### Search over share of P replaced by Sb for a prescribed density of GaP (zinc blende)

To identify the share of P replaced by Sb giving a density of 5.016 g/cm³ (tolerance 0.070 g/cm³) for GaP (zinc blende), we performed PBEsol calculations in VASP at several settings. Runs are available at 0, 25, 50, 75 and 100 % and at no other settings.

The initial setting of 25 % results in 4.651 g/cm³. The result is under the target. A second calculation at 75 %, performed to find out which direction to follow, gives 5.343 g/cm³. From the last two runs, a linear estimate puts the target at approximately 51 %. At 50 %, the closest available setting, the value is 5.041 g/cm³. With the target of 5.016 g/cm³ now matched within the tolerance, the search ends after three runs.